**Which of the films that contain silicon has the wanted electron affinity**

Using Quantum ESPRESSO 7.5 with PBEsol, the electron affinity is calculated for one of 13 films that contain silicon after another, until one comes within 0.100 eV of 3.203 eV. All calculations start from structures that had already been relaxed with PBE. From earlier calculations, the candidates have the following values of band gap.

```
candidate,crystal structure,film,band gap (eV)
LaNbSi2O8(100),I-4m2,10.4 Å,2.380
Si3GeO8(100),Cmmm,9.1 Å,2.868
GeSiC2(110),I-42d,"11.1 Å, H-capped",1.940
Si3Sn(11-20),R3m,"8.1 Å, H-capped",1.088
Y2Si2O7(110),C2/m,16.3 Å,4.210
SiGeO4(110),C222_1,15.2 Å,4.072
MgSiN2(110),I-42d,9.8 Å,2.572
Si3N4(0001),P6_3/m,7.3 Å,1.861
Si2Ge3O10(001),–,"7 Å, Si at the surface",0.562
SiO2(100),I4_1/amd,3.5 Å,4.898
MgSiO3(10-11),R-3,7.9 Å,3.160
SiSnSeO3(100),–,"9 Å, Se at the surface",0.460
TiSiC2(11-20),R3m,9.6 Å,0.741
```

The choice here is guided by earlier results for films that contain silicon, where a larger band gap has mostly come with a smaller electron affinity.

Starting with LaNbSi2O8(100), the calculation gives 4.569 eV. That is above the target. Next comes SiGeO4(110), with a larger band gap of 4.072 eV, and it gives 4.190 eV. That is too high, so the next candidate has a larger band gap: SiO2(100), with 4.898 eV. It gives 3.203 eV. This crystal is within the tolerance, and the search is complete.